This page records a search for the biaxial strain in the (001) plane at which the maximum zone-centre phonon frequency without LO shift of TaC (rock salt) comes to 624 cm⁻¹, with a tolerance of 4 cm⁻¹. All runs use PBE in Quantum ESPRESSO 7.5. We can run calculations at -2.4, -1.6, -0.8 and 0 % and at no other settings.

We start at −1.6 %, which gives 598 cm⁻¹.

The value is too low, but one run alone does not tell us which way to move. A second run at −0.8 % gives 571 cm⁻¹.

A linear estimate from the last two runs gives about −2.37 %. The nearest setting we can use is −2.4 %, and it yields 625 cm⁻¹.

The result lies within the tolerance, which ends the search after three runs.